### Matching a target band gap within a set of films that contain gallium

A search is made among 15 films that contain gallium for a band gap of 1.626 eV, within 0.090 eV. One candidate at a time is calculated, with LDA in VASP 6.6.1.

Earlier calculations give the following values of mean nearest-neighbour distance for the candidates.

| candidate | crystal structure | film | mean nearest-neighbour distance (Å) |
|---|---|---|---|
| GaInSbAs(11-20) | R3m | 6.4 Å | 2.55 |
| MgGaInO4(11-20) | R3m | 5.0 Å | 1.93 |
| GaAlP2(11-20) | P3m1 | 11.5 Å | 2.32 |
| Mn5Al2Ga3(110) | – | 9 Å, Al at the surface | 2.52 |
| La2AlGaO6(11-20) | R-3 | 5.4 Å | 1.94 |
| Hf10Ga2Si3(101) | – | 10 Å, Ga at the surface | 2.68 |
| GaInSb2(11-20) | R3m | 6.6 Å | 2.67 |
| Ga4BiSbP2(11-20) | – | 8 Å, Bi at the surface | 2.41 |
| AlGaPN(11-20) | P3m1 | 5.2 Å | 2.01 |
| GaSb(110) | zinc blende | 4.3 Å | 2.58 |
| InGaZnO4(11-20) | R3m | 6.6 Å | 1.92 |
| Li3AlGa2O6(100) | C2/m | 4.3 Å | 1.83 |
| SmGa2Pd2(100) | I4/mmm | 4.1 Å | 2.56 |
| GaInAsN(11-20) | P3m1 | 7.1 Å | 2.13 |
| Al2GaAsN2(100) | I-4m2 | 6.8 Å | 1.95 |

The choice was guided by earlier results for films that contain gallium: where the mean nearest-neighbour distance is larger, the band gap is mostly smaller.

For Al2GaAsN2(100), taken first, the band gap is 0.000 eV. Below target, so the next candidate has a smaller mean nearest-neighbour distance: Li3AlGa2O6(100) at 1.83 Å, giving 2.209 eV. From a straight line through the two latest results, a mean nearest-neighbour distance of about 1.86 Å is expected to meet the target. InGaZnO4(11-20), with 1.92 Å, is nearest among the remaining ones. Result: 1.663 eV. This crystal meets the target. The search was completed in three runs.